CoCu3Ag (Imm2): mean nearest-neighbour distance against strain along [010] under uniaxial stress

The task is to find the strain along [010] under uniaxial stress for which the mean nearest-neighbour distance of CoCu3Ag (Imm2) equals 2.5473 Å, allowing 0.0005 Å. Runs are done with MACE-MPA-0 in MACE. Possible settings for the runs: -1.5, -1, -0.5 and 0 % only.

Starting at 0 % gives 2.5438 Å. A value below the target at the end of the range leaves only one direction open. The run with −0.5 % comes next and gives 2.5476 Å.

This is close enough to 2.5473 Å, so the search ends here, after two runs. For exactly 2.5473 Å, interpolation between the runs gives a setting of about −0.461 %.